Using PBE in GPAW 26.7.0, candidates from 13 films with (0001) faces are calculated one after the other until one has a surface energy within 0.09 J/m² of 0.60 J/m². Known mean nearest-neighbour distances of the candidates, taken from earlier calculations:

| candidate | crystal structure | film | mean nearest-neighbour distance (Å) |
|---|---|---|---|
| Na3P(0001) | P6_3/mmc | 13.3 Å | 2.9004 |
| Co2Ru(0001) | CdI2 type | 6.2 Å | 2.5415 |
| Cs(0001) | hcp | 8.8 Å | 5.4589 |
| WSi2(0001) | P6_222 | 6.6 Å | 2.5354 |
| WMo3(0001) | R-3m | 3.7 Å | 2.4656 |
| Zr(0001) | hcp | 7.8 Å | 3.1101 |
| LuF3(0001) | P-3c1 | 10.3 Å | 2.2686 |
| K2O(0001) | P-3 | 18.1 Å | 2.6228 |
| LiAg2(0001) | P-3m1 | 6.9 Å | 2.7369 |
| Cd(0001) | hcp | 15.9 Å | 3.0200 |
| Cu(0001) | hcp | 12.6 Å | 2.5666 |
| TaSi2(0001) | P6_422 | 6.6 Å | 2.6136 |
| FeCo2(0001) | CdI2 type | 12.3 Å | 2.4989 |

For films with (0001) faces, past results show a larger mean nearest-neighbour distance usually together with a lower surface energy. Candidates are picked accordingly.

First candidate: Cd(0001), with a surface energy of 0.26 J/m².

Since this falls short, a candidate with a smaller mean nearest-neighbour distance is chosen: LiAg2(0001) (2.7369 Å), which returns 0.57 J/m².

This is the crystal we were looking for, so the search stops here.